**Target volume per atom of FeSi (P2_13): scan over strain along [111] under uniaxial stress**

The question was at which strain along [111] under uniaxial stress the volume per atom of FeSi (P2_13) would come to 11.003 Å³, with a tolerance of 0.008 Å³. Calculations with SevenNet-0 in SevenNet 0.13.0 were used to answer it. The available settings were -4.5, -3, -1.5 and 0 %, and no runs were made at other values.

At -1.5 %, the first calculation gave 10.948 Å³. The result was too low, and it is known that stretching a crystal usually gives it more volume. The search therefore moved to 0 %, which gave 11.001 Å³. That result was close enough to 11.003 Å³, so the search stopped after two runs.